Finding the crystal among crystals that contain barium with the wanted bulk modulus

Among 10 crystals that contain barium, we are looking for a bulk modulus of 71 GPa, within 5 GPa, calculating one candidate after another with MACE-MPA-0 in MACE.

The table below collects the formation energy of each candidate, taken from earlier calculations.

```
candidate   structure  formation energy (eV/atom)
Ba2RuSnO6       Fm-3m                       −2.05
KBaZrNbO6       F-43m                       −3.00
PaBa2NdO6       Fm-3m                       −3.40
Ba2RuPbO6      P4/mmm                       −1.83
Ba3GeO4         Pm-3m                       −2.03
BaMgAsCl       P4/nmm                       −1.34
Ba3ZrSn2O9      P-3m1                       −2.69
Ba2PbAs2       Cmc2_1                       −0.83
BaSr2Ti3O9      P-3m1                       −3.27
Ba2NaBrO6       Fm-3m                       −1.49
```

Among crystals that contain barium, a higher formation energy has mostly gone with a lower bulk modulus in earlier results, so that is our guide here.

First up is Ba3ZrSn2O9, with a bulk modulus of 136 GPa. To bring the value down to the target, we chose a crystal with a higher formation energy, namely Ba2NaBrO6 at −1.49 eV/atom. The result is 71 GPa. With that, we have found the crystal we wanted, and no further candidates need checking.